Setting the biaxial strain in the (0001) plane to match a wanted mean nearest-neighbour distance for ZrS2 (CdI2 type)

Goal of this workflow: a mean nearest-neighbour distance of 2.5087 Å (within 0.0010 Å) for ZrS2 (CdI2 type), reached by adjusting the biaxial strain in the (0001) plane. Each run is an LDA calculation in GPAW 26.7.0. Calculations are possible at -4.5, -3, -1.5 and 0 %, and at no other settings.

At 0 %, the first calculation comes out at 2.5293 Å.

The result so far is too high. Since stretching a crystal usually moves its atoms apart, the next run moves to -3 %, which gives 2.5091 Å.

The result falls within the tolerance, which completes the search.